Setting the strain along [110] under uniaxial stress to get the target band gap for SiO2 (rutile)

My goal was a band gap of 8.848 eV for SiO2 (rutile), within 0.020 eV, by adjusting the strain along [110] under uniaxial stress. I did the calculations in GPAW at the GLLB-SC level. The structures themselves come from an earlier relaxation with PBEsol. Any run I do has to be at one of -2, -1, 0, +1 and +2 %, as no other settings are possible.

Starting at 0 %, I got a value of 8.640 eV.

This was too low. To see which way the value moves, I ran -2 % as well and got 8.843 eV. That falls within the tolerance, so I did not need further runs. It took two runs in all.